Which of 12 crystals of four elements has a band gap of 1.108 eV within 0.200 eV? To answer this, candidates were calculated one after another using PBEsol as implemented in GPAW. All calculations used structures that had been relaxed beforehand with PBE. Known values of mean atomic mass for the candidates are collected in the table below.

\begin{tabular}{lrr}
\hline
candidate & structure & mean atomic mass (u) \\
\hline
ZnCdHgSe3 & P3m1 & 102.5 \\
NaSc2CuO4 & C2/m & 30.1 \\
YTaSi2O8 & I-4m2 & 37.8 \\
BaTiAl2O6 & R-3 & 33.5 \\
MgZn2CdSe4 & Pm & 72.9 \\
FeCu2SnS4 & I-42m & 53.7 \\
Mg2ZrHfO6 & R3 & 41.4 \\
LiTa2HO6 & R3 & 46.6 \\
NaLi3C2O6 & C2/m & 13.7 \\
HfTiSiGe & Pmmm & 81.8 \\
Zn2Cd2SeS3 & Fmm2 & 66.3 \\
TiTaAlCo & Pmmm & 78.7 \\
\hline
\end{tabular}

The choice of the next candidate draws on earlier results for crystals of four elements, in which a higher mean atomic mass was mostly accompanied by a smaller band gap. The calculation for BaTiAl2O6, the first candidate, gives 3.230 eV. As the result exceeds the target, we turned to Zn2Cd2SeS3, whose mean atomic mass is higher (66.3 u). The calculated value is 0.996 eV. Its value matches the target of 1.108 eV within the tolerance, so this is the crystal being looked for.